We look for the strain along [0001] under uniaxial stress at which the mean nearest-neighbour distance of CdSe (wurtzite) reaches 2.600 Å, within 0.001 Å, and answer this with bond-order calculations in LAMMPS. At present the workflow accepts just the settings -2, -1, 0, +1 and +2 %.

Our first run uses -1 % and returns 2.609 Å. The current value is too high, and stretching a crystal usually moves its atoms apart. The next run therefore uses -2 % and returns 2.599 Å. This is within the tolerance, so the search ends.